Adjustment of thickness of a film with (10-10) faces to reach a chosen mean nearest-neighbour distance for CdTe (wurtzite)

The aim is to find the thickness of a film with (10-10) faces that brings the mean nearest-neighbour distance of CdTe (wurtzite) to 2.7987 Å within 0.0020 Å, using PET-MAD-S 1.6 calculations performed in UPET 0.3.1. The available runs are restricted to the settings 4, 7.9, 11.9 and 15.9 Å.

Starting at 4 Å, the calculation returns 2.7639 Å. Because the initial run was made at the extreme setting and its value was too low, the search could continue in one direction only. At 11.9 Å the value is 2.7871 Å. The last step moved in the right direction but not far enough. The next run, at 15.9 Å, goes further and gives 2.7990 Å. With this result the target of 2.7987 Å is met within the tolerance, and the search ends.